A target formation energy among crystals of space group P2/c

This search runs through 9 crystals of space group P2/c one by one. It stops at a formation energy of −0.4949 eV/atom, within 0.1000 eV/atom. All calculations use PBE in CP2K. Each candidate's mean atomic mass is listed below. No calculation is needed for it.

```
candidate    mean atomic mass (u)
HfTaSi4                     78.63
NbSnO4                      45.94
HfWSi4                      79.11
Mg3Sn3Se2S4                 59.60
ScNbO4                      33.64
TaAuO4                      73.65
HfTiSi4                     56.45
WGeO4                       53.41
ZrTiO4                      33.85
```

The choice is guided by earlier results for crystals of space group P2/c. There, a higher mean atomic mass usually means a higher formation energy. The search starts with TaAuO4. The result is −1.5301 eV/atom. That is too low. The next candidate has a higher mean atomic mass: HfWSi4, at 79.11 u. It gives −0.3452 eV/atom. By a linear estimate, the target lies near a mean atomic mass of 78.42 u. The next candidate is HfTaSi4 (78.63 u), the closest left. It gives −0.4926 eV/atom. This is the crystal sought. The search ends.